**Which of the crystals of space group C2/m has the Young's modulus we want?**

Which of 11 crystals of space group C2/m has a Young's modulus of 169 GPa, within 8 GPa? Calculations with PET-OMat-S in UPET, one candidate at a time, can find out. As a starting point, here is the volume per atom of each candidate from earlier calculations.

```
candidate,volume per atom (Å³)
NbReSi4,13.910
Co2Cu,11.169
Cs3La2LuS6,31.406
Ga4Ni3,14.611
Cd6Te3Se2S,25.762
CoNi5,10.769
ZrNb2Ga9,16.588
Fe5CoNi4,11.216
AlCo2Ni,11.388
Co2AuBiO4,12.316
Mg2TiMnPt2O8,12.567
```

Guided by earlier results for crystals of space group C2/m, the search relies on the finding that those with a larger volume per atom mostly show a lower Young's modulus. Starting with Ga4Ni3, the calculation gives 86 GPa. Since the value is below the target, CoNi5 follows, its volume per atom of 10.769 Å³ being smaller. It returns 252 GPa. Joining the last two results with a straight line points to a volume per atom of roughly 12.690 Å³. That makes Mg2TiMnPt2O8, with 12.567 Å³, the next choice. It returns 105 GPa. Going by a straight line through the last two results, the target should sit at a volume per atom of about 11.784 Å³. Next comes AlCo2Ni (11.388 Å³), giving 171 GPa. This is the crystal the search was looking for, found after four runs.